The aim is to find, among 9 crystals that contain sodium, one with an elastic constant C44 of 16.03 GPa to within 0.90 GPa. I compute the elastic constant C44 for one candidate at a time using PET-OMat-S in UPET.

I start from the volume per atom values of the candidates, known from earlier calculations and collected in the following table.

```
candidate   structure  volume per atom (Å³)
NaCdSb         P4/nmm                 28.44
NaLiS2       P6_3/mmc                 19.79
NaNbO3            R3c                 12.60
NaLiAg2Te2      P-3m1                 24.61
NaH         rock salt                 14.09
Na3SrYSe4       P-43m                 32.93
Na3CuI4          R-3m                 31.37
NaGaS2          I-42d                 23.69
Na2PtO6           R-3                 11.85
```

I guide the selection by a trend seen in earlier results for crystals that contain sodium: a larger volume per atom mostly comes with a lower elastic constant C44.

A first calculation for NaLiS2 yields 2.44 GPa. Too low. A crystal with a smaller volume per atom comes next, namely Na2PtO6 at 11.85 Å³, which gives 20.42 GPa. Drawing a straight line through the two most recent results, I place the target at a volume per atom of about 13.79 Å³. Among those left, NaH (14.09 Å³) lies nearest and gives 18.89 GPa. I stopped the search once no untried candidate remained with volume per atom between 14.09 Å³ and 19.79 Å³, the range implied by my results and by the search rule. In total I made three runs. The closest I came was NaH's 18.89 GPa.